Matching a target bulk modulus across crystals of space group Pm

Which of 12 crystals of space group Pm has a bulk modulus of 253 GPa, within 7 GPa? We calculate the bulk modulus one candidate at a time with PET-OMat-S in UPET 0.3.1. The following table gives the mean nearest-neighbour distance of the candidates, taken from earlier calculations.

```
candidate     mean nearest-neighbour distance (Å)
Ni2IrRuSi4                                 2.3629
ZnCd2HgS4                                  2.4688
Ti4PdPt3Si8                                2.4787
Cd4Te2SeS                                  2.6782
Pt4SiGe3                                   2.4583
SiGeSn3                                    2.6256
TaNiIr2Si4                                 2.3711
Zn2Hg4Te3Se3                               2.6563
TaSi3Ge2C2                                 2.0537
TiNb5Cr2C4                                 2.1123
CoNi2PdB4                                  1.9645
AlGa2TlP4                                  2.4076
```

We choose candidates using a trend from earlier results for crystals of space group Pm: where the mean nearest-neighbour distance is larger, the bulk modulus is mostly lower.

1. Our first calculation, for SiGeSn3, yields 44 GPa.
2. Since the value is too low, we try TaSi3Ge2C2, which has a smaller mean nearest-neighbour distance (2.0537 Å). It gives 132 GPa.
3. The result is too low. Next comes CoNi2PdB4, whose mean nearest-neighbour distance is smaller at 1.9645 Å, and it yields 250 GPa.

So this crystal is the one we look for, found after three runs.